Tuning the density of NbVN2 (P3m1) by share of Nb replaced by Ta

Objective: find the share of Nb replaced by Ta at which the density of NbVN2 (P3m1) reaches 9.42 g/cm³ within 0.20 g/cm³. Each run is a PBEsol calculation in Quantum ESPRESSO 7.5. Runs are available only at the following settings: 0, 33.3, 66.7 and 100 %.

The initial calculation at 0 % yields 6.15 g/cm³. First run: boundary setting, value too low. Consequently only one direction is open. The next run, with 66.7 %, returns 8.26 g/cm³.

The last step went in the right direction but not far enough. The next run is at 100 %, further on, and gives 9.33 g/cm³. This meets the target within the tolerance, which concludes the search.